### Reaching a set electron affinity in HfSiO4 (I4_1/amd) by changing the thickness of a film with (110) faces

For HfSiO4 (I4_1/amd), which thickness of a film with (110) faces brings the electron affinity to 3.332 eV, within 0.030 eV? We calculate it with PW91, using VASP. The crystal structures were relaxed beforehand with PBEsol, a different method from the one used here. The available runs are at 4.6, 7, 9.3 and 11.6 Å only.

The first calculation is at 9.3 Å, and it gives 3.428 eV. Too high, and with a single point the direction is unclear. A second run at 4.6 Å gives 3.853 eV. That made it worse. Going the other way, to 11.6 Å, gives 3.348 eV. The result matches 3.332 eV within the tolerance, which ends the search after three runs.